The task is to find which of 17 crystals of space group P4/mmm has an elastic constant C11 of 175.3 GPa, within 20.0 GPa. For this, the elastic constant C11 of one candidate after another is calculated with r2SCAN, using GPAW.

Earlier calculations have provided the mean nearest-neighbour distance of all candidates. They are collected in the following table.

```
candidate	mean nearest-neighbour distance (Å)
K2IBr	3.437
MnIn2	2.806
GeSnTe2	3.084
TiIn	2.977
NbCoRu2	2.682
ZrAl	2.991
CsZn4AsP2	2.595
TaCu	2.750
HfTaGe2	2.654
NbRu	2.746
ZrTaC2	2.278
MnAl2	2.525
NaPb	3.330
CoRu2W	2.652
HfTaSi2	2.614
LiSb	3.123
HfTaB2	2.348
```

The choice of candidates can be guided by earlier results for crystals of space group P4/mmm. In those, the elastic constant C11 was mostly lower when the mean nearest-neighbour distance was larger.

A value of 473.3 GPa is obtained for CoRu2W, the first candidate. The result lies above the target. For this reason NaPb is taken next, as its mean nearest-neighbour distance is larger (3.330 Å). A value of 56.9 GPa is obtained. A linear estimate from the last two results gives a mean nearest-neighbour distance of about 3.137 Å for the target. Among those left, LiSb is nearest with 3.123 Å. It gives 132.2 GPa. By a linear estimate through the last two points, a mean nearest-neighbour distance of about 3.005 Å would be needed. Of the candidates not yet calculated, ZrAl comes nearest, at 2.991 Å, and its result is 170.8 GPa. Since the result is close enough to the target, 175.3 GPa, this crystal is taken as the answer.